## Memo: pressure needed to reach a target volume per atom for TiWGe (P-62m)

Question: at which pressure does the volume per atom of TiWGe (P-62m) reach 15.26 Å³, within 0.04 Å³? Calculations with r2SCAN in VASP are used to answer it. Runs are available only at 0, 3, 6 and 12 GPa.

At 0 GPa, the starting point, the result is 15.71 Å³. At this stage the value is too high. Given that pressure lowers the volume per atom, 6 GPa is the setting to try. It returns 15.26 Å³. The result meets the target (15.26 Å³) within tolerance. Search complete.